Problem: for ScAlN2 (P3m1), which strain along [0001] under uniaxial stress brings the band gap to 3.506 eV within 0.008 eV? Each trial is an r2SCAN calculation in VASP. The search is restricted to -0.75, 0, +0.75 and +1.5 %, since no other settings can be run.

A first run at 0 % yields 3.561 eV. One run above the target fixes no direction, so a second is made at +0.75 %, giving 3.504 eV.

The result meets the target 3.506 eV within the tolerance, so no further run is needed. Between the runs, an interpolation puts exactly 3.506 eV at about +0.724 %.